## Finding the biaxial strain in the (001) plane that gives MgF2 (rutile) a chosen volume per atom

We look for the biaxial strain in the (001) plane at which the volume per atom of MgF2 (rutile) reaches 10.856 Å³ within 0.010 Å³, and answer this with LDA calculations in CP2K 2026.2. Only the settings -1, -0.5, 0, +0.5 and +1 % are open to calculation.

At −0.5 %, the first run yields 10.640 Å³.

So far the result is too low, and stretching a crystal usually gives it more volume. The search therefore continues with 0 % and obtains 10.712 Å³.

From a linear estimate through the last two runs, the target lies at about +1.00 %. The closest setting we can use is +1 %, which gives 10.858 Å³.

This is close enough to the target of 10.856 Å³, which ends the search after three runs.